Among 13 crystals that contain indium, find one with a transverse speed of sound of 1.455 km/s to within 0.050 km/s. Each candidate needs its own PET-OMAD-S calculation in UPET 0.3.1.

Each candidate's mean nearest-neighbour distance is already known from earlier work. Here they are.

```
candidate           mean nearest-neighbour distance (Å)
Al3InAs4 (P-43m)                                  2.486
AlGaIn4AsP5 (Cm)                                  2.469
In2HgTe4 (I-4)                                    2.814
NbInC2 (P6_3mc)                                   2.053
InAuP2 (R3m)                                      2.427
Al2GaInSb3As (Pm)                                 2.587
KIn6Cu4 (P-6m2)                                   2.743
InPd2Ge (Pmn2_1)                                  2.567
GaIn4Sb5 (R3m)                                    2.768
ScInN2 (P-4m2)                                    2.109
InNi3N (Pm-3m)                                    2.068
Al3In2Sb2N3 (Cm)                                  2.107
LiIn3 (Cu3Au type)                                3.163
```

Earlier results for crystals that contain indium show a pattern. Those with a larger mean nearest-neighbour distance mostly have a lower transverse speed of sound. This guides our choice.

1. The first candidate is NbInC2. Its transverse speed of sound comes out at 2.527 km/s.
2. This is above the target. Next comes KIn6Cu4, whose mean nearest-neighbour distance is larger: 2.743 Å. It gives 1.835 km/s.
3. The last two results, joined by a straight line, point to a mean nearest-neighbour distance of roughly 3.122 Å. Next: LiIn3 (3.163 Å), result 1.474 km/s.

That matches 1.455 km/s. The search ends after three runs.